We want the Fermi velocity of PdTe2 (CdI2 type) at 6.7 ×10⁵ m/s, within 0.1 ×10⁵ m/s. Calculations with r2SCAN in GPAW 26.7.0 tell us which pressure achieves this. We treat the settings as a discrete list: 0, 2, 4 and 8 GPa. A run at any value outside this list is not possible.

The first run, at 4 GPa, gives 7.2 ×10⁵ m/s. The value lies above the target. A single run gives no direction, so we add a second run at 8 GPa, which gives 7.6 ×10⁵ m/s. A linear estimate from the last two runs points to about -1.0 GPa. We run at 0 GPa, the closest setting we have, and get 6.6 ×10⁵ m/s. With this value inside the tolerance, the search is complete after three runs.

We now collect the runs above in one table, keeping the order in which they ran.

| pressure (GPa) | mean Fermi velocity (×10⁵ m/s) |
|---|---|
| 4 | 7.2 |
| 8 | 7.6 |
| 0 | 6.6 |